# Choosing the biaxial strain in the (001) plane for a desired mean nearest-neighbour distance in AlInAsP (Pmm2)

Using PBEsol as run in VASP 6.6.1, calculations are performed for AlInAsP (Pmm2) at several values of the biaxial strain in the (001) plane until its mean nearest-neighbour distance lies within 0.001 Å of 2.427 Å. Runs can be carried out only at -3, -2, -1 and 0 %, so the answer has to be found among these settings.

At 0 %, the first run gives a value of 2.451 Å. Stretching a crystal usually moves its atoms apart, as is known from physics. With the current value too high, this fixes the side on which the next setting lies, and −1 % was therefore run. Its result was 2.443 Å.

A linear estimate from the last two points puts the target at roughly −3.0 %. The next run is therefore made at −3 %, the nearest available setting, and gives 2.427 Å. This is within the tolerance, and the search ends here after three runs.